**A crystal with a chosen maximum zone-centre phonon frequency without LO shift among crystals of four elements**

You wanted to know which of the 13 crystals of four elements has a maximum zone-centre phonon frequency without LO shift of 785.6 cm⁻¹, within 20.0 cm⁻¹. Since the maximum zone-centre phonon frequency without LO shift has to be calculated for one candidate at a time, I ran them one after another with SevenNet-0 in SevenNet. Below is a table of the candidates with their mean atomic mass, known in advance.

<table>
<tr><th>candidate</th><th>structure</th><th>mean atomic mass (u)</th></tr>
<tr><td>Sr2WTeO8</td><td>I-4</td><td>51.22</td></tr>
<tr><td>SrCa2Ti3O9</td><td>Amm2</td><td>30.36</td></tr>
<tr><td>EuScMn4P4</td><td>P2/m</td><td>54.06</td></tr>
<tr><td>NdY2ClO4</td><td>P4/mmm</td><td>52.69</td></tr>
<tr><td>AlGa2BiO6</td><td>Cm</td><td>47.14</td></tr>
<tr><td>BaLa2Cu2O6</td><td>I4/mmm</td><td>58.02</td></tr>
<tr><td>AlInCu2O4</td><td>P-3m1</td><td>41.61</td></tr>
<tr><td>ZrRuPb2O6</td><td>I4/m</td><td>70.27</td></tr>
<tr><td>YV2InO8</td><td>I-4</td><td>36.13</td></tr>
<tr><td>Zr2HfTi3N6</td><td>C2/m</td><td>49.05</td></tr>
<tr><td>NbWMoO9</td><td>P4mm</td><td>43.06</td></tr>
<tr><td>HfTiNb2Si8</td><td>P2</td><td>53.07</td></tr>
<tr><td>Sc2Al3GaN6</td><td>P4mm</td><td>27.05</td></tr>
</table>

Among crystals of four elements, a higher mean atomic mass has mostly gone with a lower maximum zone-centre phonon frequency without LO shift in earlier results, which helped decide which candidate to try. For NdY2ClO4, the first one I calculated, the result was 519.7 cm⁻¹. Since the result was below the target, I moved to YV2InO8, with a lower mean atomic mass of 36.13 u, and got 774.2 cm⁻¹. That makes this crystal the one being looked for, and the search stops here.